# Finding the pressure that gives V2O3 (R-3m) a chosen density of states near the Fermi level

Using PBE in SIESTA, we determine the pressure at which V2O3 (R-3m) attains a density of states near the Fermi level of 0.36 states/eV per atom, to within 0.01 states/eV per atom. We compute this quantity only at 0, 2, 4 and 8 GPa.

Starting at 0 GPa, we obtain a value of 0.45 states/eV per atom. The search starts at one end of the range, where the value turns out too high. The remaining settings all lie on one side, and the run with 2 GPa returns 0.41 states/eV per atom. From a linear estimate, the target lies at about 4.5 GPa. The nearest setting we can use is 4 GPa, and it yields 0.38 states/eV per atom. This moves toward the target without reaching it. A further step to 8 GPa gives 0.36 states/eV per atom. This result lies within the tolerance, and the search ends.